Crystals that contain silicon: search for a crystal with the required minimum direct gap

Which of 9 crystals that contain silicon has a minimum direct gap of 4.346 eV, within 0.080 eV? Candidates were calculated one at a time using revPBE in Quantum ESPRESSO 7.5. Earlier calculations had given the following values of formation energy for the candidates.

| candidate | structure | formation energy (eV/atom) |
|---|---|---|
| SiGe3 | P-4m2 | 0.019 |
| MgSiN2 | I-42d | -1.014 |
| MgSiN2 | R-3m | -0.737 |
| SiO2 | P4_12_12 | -2.698 |
| SiO2 | rutile | -2.414 |
| SiGeO4 | I-4 | -2.098 |
| MgSiN2 | Pna2_1 | -1.043 |
| SiO2 | P6_222 | -2.682 |
| TiSiO4 | I-4 | -2.836 |

Among crystals that contain silicon, earlier data showed formation energy and minimum direct gap mostly moving in opposite directions: a higher formation energy usually meant a smaller minimum direct gap. Candidates were picked accordingly.

Run one was done for SiO2 (rutile) and gave 5.002 eV.

Too high. The next candidate, SiGeO4, had a higher formation energy (-2.098 eV/atom) and gave 4.703 eV.

To bring the value down, a higher formation energy was needed. MgSiN2 (Pna2_1), at -1.043 eV/atom, was calculated and returned 4.380 eV.

This crystal matched the requirement, and the search ended after three runs.